The question is which of 16 chlorine-doped crystals has a substitution energy of 1.128 eV, within 0.200 eV. I calculated the substitution energy for one candidate at a time, with PBE in VASP 6.6.1.

I looked up the change in volume per atom for each candidate in earlier calculations. The table below lists them.

```
candidate   crystal structure                                                                 defect  change in volume (%)
ZrTe                NiAs type                                             Cl-doped, cell of 36 atoms                −1.065
Zn3SeS2                    Cm                                             Cl-doped, cell of 36 atoms                 1.279
Ta4C3                     R3m                                             Cl-doped, cell of 28 atoms                 3.101
LaB4C2                   Amm2                                             Cl-doped, cell of 28 atoms                13.320
TiO2                 P4_2/mnm                                             Cl-doped, cell of 24 atoms                 5.407
Li5CuSO2               P4/mmm                                             Cl-doped, cell of 36 atoms                 0.182
Mg2SnPb3S6               P3m1                                             Cl-doped, cell of 36 atoms                 0.490
MgPbSeS                   R3m                                             Cl-doped, cell of 28 atoms                 0.954
Pd2Te2SeS                  Pm                                             Cl-doped, cell of 24 atoms                 0.791
Cs2ZnBr4                 Pnma                                             Cl-doped, cell of 28 atoms                −0.658
MgZn2HgS4                P3m1                                             Cl-doped, cell of 32 atoms                 1.561
TaWMoN3                  P3m1                                             Cl-doped, cell of 24 atoms                 5.406
Mg2TeS                     Cm  Cl-doped, +2.4% biaxial strain in the (11-20) plane, cell of 32 atoms                −0.227
Ti3CN2                  P-3m1                                             Cl-doped, cell of 24 atoms                 5.019
Ta3NbC4                  Cmmm                                             Cl-doped, cell of 32 atoms                 3.323
HfSnO4                   Cmmm                                             Cl-doped, cell of 24 atoms                 6.364
```

I went by a trend seen in earlier results for chlorine-doped crystals. Those with a larger change in volume per atom mostly have a higher substitution energy. I started with Cl-doped TiO2, which gives 3.023 eV. Too high, so I picked Cl-doped Zn3SeS2, whose change in volume per atom is smaller at 1.279 %. Its result is 1.220 eV. That matches the target of 1.128 eV. The search ends with this crystal, after two runs.